For Y2GaInO6 (R3), the aim is to find the pressure at which the density comes to 6.073 g/cm³ within 0.030 g/cm³. Calculations with PBEsol, carried out in VASP 6.6.1, settle the matter. It should be kept in mind that the available settings are restricted to 0, 4, 8, 12 and 16 GPa, and no calculation can be performed between or beyond them.

The search opens with a run at 0 GPa, which gives 5.983 g/cm³.

It is known that pressure raises the density. With the current value too low, this fixes the side on which the search must continue, and the run with 8 GPa returned 6.267 g/cm³.

Taking the last two results as lying on a straight line gives an estimate of about 2.5 GPa for the target. The closest setting available is 4 GPa, where the calculation gives 6.129 g/cm³.

With 0 GPa and 4 GPa adjacent among the available settings and their results lying on opposite sides of 6.073 g/cm³, no setting remains that could satisfy the tolerance. The nearest result, 6.129 g/cm³, comes from 4 GPa. A linear estimate between the two suggests that the target would be met at about 2.5 GPa.